**Solving for strain along [100] under uniaxial stress: the volume per atom of ZrTi3N4 (Cmmm)**

Which strain along [100] under uniaxial stress yields a volume per atom of 10.326 Å³ (within 0.004 Å³) for ZrTi3N4 (Cmmm)? We answer with CHGNet 0.3.0 calculations in the chgnet package. The set of possible settings consists of 0, +1, +2 and +3 % and nothing in between.

A first run at +3 % returns 10.407 Å³. The current result is too high. We use the fact that stretching a crystal usually gives it more volume and choose +2 % as the next setting. This run gives 10.383 Å³.

The linear estimate from the last two runs points to about -0.4 %. We run at 0 %, the closest available setting, and obtain 10.324 Å³. We accept this result, since it falls within the tolerance around the target 10.326 Å³. The search ends after three runs.